### The exciton binding energy of crystals that contain titanium: selection of a crystal with the wanted value

Which of 14 crystals that contain titanium has an exciton binding energy of 0.475 eV, within 0.080 eV? Candidates are calculated one after another with G0W0+BSE in VASP. Relaxation of the crystal structures had been carried out with HSE06 in advance.

Values of refractive index at 589 nm with excitons already calculated for the candidates are collected in the following table.

| candidate | structure | refractive index at 589 nm, with excitons |
|---|---|---|
| Ba2TiSnO6 | P4mm | 2.19 |
| Zr3TiO8 | I-42m | 2.31 |
| Sr2HfTiO6 | I4/m | 2.20 |
| Li8TiSnO8 | Amm2 | 1.78 |
| TiSi3O8 | P3m1 | 1.54 |
| Zr2HfTiO8 | Cmm2 | 2.20 |
| ZrHf2TiO8 | C2/m | 2.17 |
| TiSiO4 | P6_3mc | 1.60 |
| TiO2 | P6_3/mmc | 1.79 |
| TiSiO4 | F-43m | 1.54 |
| Ba2TiSnO6 | Fm-3m | 2.29 |
| Zr2TiSiO8 | Cmm2 | 2.18 |
| Ca2Ti2SO5 | Fmm2 | 2.11 |
| Ba2HfTiO6 | P4mm | 2.21 |

Earlier results for crystals that contain titanium show that those with a higher refractive index at 589 nm with excitons mostly have a smaller exciton binding energy. This is used to guide the choice of candidates.

The first candidate is Ba2TiSnO6 (P4mm), with an exciton binding energy of 0.855 eV.

This is too high, so a crystal with a higher refractive index at 589 nm with excitons is taken next: Ba2TiSnO6 (Fm-3m), with 2.29. It gives 0.736 eV.

The result is too high. Zr3TiO8, whose refractive index at 589 nm with excitons is higher at 2.31, follows and gives 0.498 eV.

This crystal is therefore the one that was sought, and the search ends.